### Locating a target formation energy within crystals that contain lead

This search determines which of 16 crystals that contain lead reaches a formation energy of -3.06 eV/atom within 0.10 eV/atom. The formation energy is obtained with r2SCAN in the unnamed code, for one candidate per run. The mean atomic mass of each candidate is already known and is listed below.

| candidate | structure | mean atomic mass (u) |
|---|---|---|
| TiRuPb2O6 | I4/m | 65.9 |
| SiSnPb2P4 | I-4 | 85.6 |
| MgSn2Pb3Te6 | C2/m | 137.4 |
| Cd2PbSe2S | I-4m2 | 103.7 |
| PbO2 | Pbcn | 79.7 |
| HfTi2PbO6 | P4/mmm | 57.7 |
| BaNb2Al2Pb3O12 | I4mm | 59.5 |
| ZnSnPb2Te4 | P2/m | 138.6 |
| Mg2Pb2As3P | R3m | 89.8 |
| MnPbPF | P4/nmm | 78.0 |
| Ba2SnPbO6 | Fm-3m | 69.7 |
| SrSn2PbO6 | P4/mmm | 62.8 |
| Ti2SnPb3O9 | Cmmm | 65.3 |
| NiPbO2 | Cmcm | 74.5 |
| HgPbTe2 | P-4m2 | 165.7 |
| SrZrTiPbO6 | I-4 | 53.0 |

The choice is guided by earlier results for crystals that contain lead: in these, the formation energy is mostly higher where the mean atomic mass is higher.

1. Starting with SrSn2PbO6, the calculation yields a formation energy of -2.00 eV/atom.
2. The value is too high. SrZrTiPbO6, with its lower mean atomic mass of 53.0 u, is calculated next and yields -3.06 eV/atom.

The search is complete: the crystal sought has been identified after two runs.